### Finding the pressure that gives LaAlO3 (cubic perovskite) a target lattice parameter a

The lattice parameter a of LaAlO3 (cubic perovskite) should come to 3.7471 Å, within 0.0030 Å. I search over the pressure, with PBE+D4+SOC in VASP. I can only run the calculation at 0, 3, 6, 9 and 12 GPa.

First run, at 0 GPa: 3.7840 Å. Current result: too high. Because pressure usually shortens the lattice parameters, the next setting is 3 GPa. It gives 3.7657 Å.

A linear estimate gives about 6.0 GPa. I take 6 GPa, the nearest setting, and get 3.7488 Å. This result is within the tolerance, so no further runs are needed.

For reference, I list the runs above in chronological order.

| pressure (GPa) | a (Å) |
|---|---|
| 0 | 3.7840 |
| 3 | 3.7657 |
| 6 | 3.7488 |